# Dependence of the mean nearest-neighbour distance of ZrO2 (Pca2_1) on strain along [010] under uniaxial stress

Sought: the strain along [010] under uniaxial stress that gives ZrO2 (Pca2_1) a mean nearest-neighbour distance of 2.0818 Å ± 0.0020 Å. Method: PET-MAD-S 1.6. Program: UPET. Calculations are available only at -3, -1.5, 0, +1.5 and +3 %.

An initial calculation at 0 % gives 2.0706 Å. The result is too low. The next setting, +3 %, was taken on the side indicated by the fact that stretching a crystal usually moves its atoms apart. It gave 2.0919 Å.

By a linear estimate from the two latest runs, the target lies at about +1.6 %. The run is made at +1.5 %, the nearest possible setting, and gives 2.0808 Å. This meets the target within the tolerance. No further runs were made.